The question addressed by these LDA calculations in CP2K is at which strain along [100] under uniaxial stress the minimum direct gap of GeO2 (rutile) equals 2.078 eV, within a tolerance of 0.005 eV. Only the settings -2, -1, 0, +1 and +2 % were available for the runs.

Starting from +2 %, the first result is 1.973 eV.

The opening run sat at one end of the available settings, and the value it produced was too low. The remaining candidates all lie on one side, so +1 % comes next. Its result is 1.976 eV.

The direction was correct, but the step fell short. Continuing to 0 % gives 1.980 eV.

Since the change was in the right direction but too small, the next calculation goes further, to −1 %, and gives 2.024 eV.

A linear estimate from the last two results places the target near −2.2 %, so the next run is at −2 %, the closest available setting. It yields 2.081 eV.

Since this falls within the tolerance, the search is finished.